## Searching crystals of space group I-4 for a set minimum direct gap

We searched 12 crystals of space group I-4 for a minimum direct gap of 1.938 eV within 0.090 eV, running PBEsol in the unnamed plane-wave code on one candidate at a time. Earlier calculations had given the volume per atom for every candidate, as listed below.

```
candidate   volume per atom (Å³)
NaGaSnS4                  25.468
Hf2NbGaO8                 10.617
LiAgB2O4                   8.450
Si4GeC5                   10.631
AlGaAu2S4                 20.570
ZnGePbSe4                 28.849
ZnSnPbSe4                 30.358
NaCuRe2O8                 14.607
ZnSiPbSe4                 28.154
ZrHfSiGeO8                10.037
MgBeSi2As4                20.991
Al4GaSb5                  29.055
```

In earlier results for crystals of space group I-4, the minimum direct gap was mostly smaller when the volume per atom was larger. The candidates were chosen with this in mind.

For the first candidate, ZnGePbSe4, the minimum direct gap came out as 1.059 eV. The result was below the target, so MgBeSi2As4 came next, at a smaller volume per atom of 20.991 Å³. It gave 1.050 eV. The step to MgBeSi2As4 led away from the target, against expectation, so the volume per atom did not tell the whole story. The search continued. Since the result was too low, we chose NaCuRe2O8, with a smaller volume per atom of 14.607 Å³. It gave 2.015 eV. This was the crystal being looked for, and the search ended there.